The task is to find the biaxial strain in the (100) plane at which TiVSi4 (F222) has a volume per atom of 12.7 Å³, give or take 0.1 Å³. We use PET-OMat-S in UPET and try one setting after another. Only -3.6, -2.4, -1.2 and 0 % are available as settings for the runs, and any answer must be chosen from among them.

At 0 %, the starting point of the search, the result is 13.5 Å³. With a value that is too high, we can use what physics tells us to pick the next setting. In this case stretching a crystal usually gives it more volume, which points toward -2.4 %, and that setting gives 13.0 Å³.

Using a straight line through the last two points, we estimate that the target lies at about -3.8 %. The run at -3.6 %, the nearest available setting, yields 12.7 Å³. This is close enough to 12.7 Å³ to count as a match, so no further runs are needed. In total we made three runs.